## Target maximum zone-centre phonon frequency without LO shift across crystals with the hcp structure

One at a time, 8 crystals with the hcp structure are calculated with PBE+rVV10L in VASP until one reaches a maximum zone-centre phonon frequency without LO shift of 177.23 cm⁻¹, within 6.00 cm⁻¹.

From earlier calculations, the candidates have the following volumes per atom:

| candidate | volume per atom (Å³) |
|---|---|
| Mg | 22.75 |
| Pb | 30.82 |
| Os | 14.20 |
| Al | 16.56 |
| Sn | 27.14 |
| Ru | 13.55 |
| Ge | 19.17 |
| Re | 14.86 |

Within crystals with the hcp structure, earlier results indicate that the maximum zone-centre phonon frequency without LO shift is mostly lower where the volume per atom is larger. This guides which candidate comes next.

First calculated is Re: 114.17 cm⁻¹. A smaller volume per atom should raise the result, so Ru (13.55 Å³) follows and gives 258.49 cm⁻¹. By a linear estimate from the last two results, the target lies near a volume per atom of 14.29 Å³. The closest candidate left is Os (14.20 Å³), which yields 215.54 cm⁻¹. The search closes here. From the results and the rule used to pick candidates, the wanted volume per atom lies between 14.20 Å³ and 14.86 Å³, and none of the untried crystals has a value in that range. Closest so far: Os, with 215.54 cm⁻¹.